# Search over pressure for a target band gap in GaAlSb2 (P-4m2)

For GaAlSb2 (P-4m2), the goal is a band gap of 0.663 eV within 0.005 eV, and the pressure that gives it is sought through PBEsol+D3(BJ) calculations in GPAW 26.7.0. Runs are possible at 0, 2, 4 and 6 GPa only, so the answer has to be one of these settings.

The search begins at 0 GPa, with a result of 0.512 eV. Starting at the edge of the range produced a result that was too low. The search therefore continues on the one remaining side with 4 GPa, for which the calculation gives 0.651 eV.

Moving in the right direction but falling short, the search continues at 6 GPa, which gives 0.663 eV. That run, at 6 GPa, reaches 0.663 eV and so meets the target. In total, three runs were needed.